The question addressed here is at which biaxial strain in the (100) plane the minimum direct gap of YVO4 (I4_1/amd) comes to 3.34 eV, allowing a deviation of 0.01 eV. Calculations with r2SCAN, run in VASP 6.6.1, are used to answer it. Because runs are possible only at -2, -1, 0, +1 and +2 %, any setting outside this list lies beyond what the data set can address.

The search begins at +1 %, where the result is 3.27 eV.

Being too low, this first value calls for a second run to find the direction. At 0 % the result is 3.30 eV.

A straight line through the last two runs reaches the target at about -1.3 %. The nearest available setting is -1 %, and the run there gives 3.34 eV.

This is within the tolerance of the target, so the search ended here after three runs.